**Finding the biaxial strain in the (111) plane that gives Rb2AgSbCl6 (Fm-3m) the right in-plane stress**

At what biaxial strain in the (111) plane does Rb2AgSbCl6 (Fm-3m) arrive at an in-plane stress of 0.387 GPa, give or take 0.080 GPa? The search below answers this with PBEsol calculations in GPAW. Because runs can only be performed at -2.4, -1.2, +1.2 and +2.4 %, the question comes down to choosing among these settings.

The search begins at −1.2 %, where the result is −0.398 GPa. So far the result is too low. Physics offers a guide here: more stretching needs more tensile stress. Following that hint, the next run uses +2.4 % and yields 0.748 GPa.

Fitting a straight line to the last two points puts the target near +1.3 %. At +1.2 %, the nearest setting available, the result is 0.380 GPa. That is within the tolerance, so the search ends there, after three runs.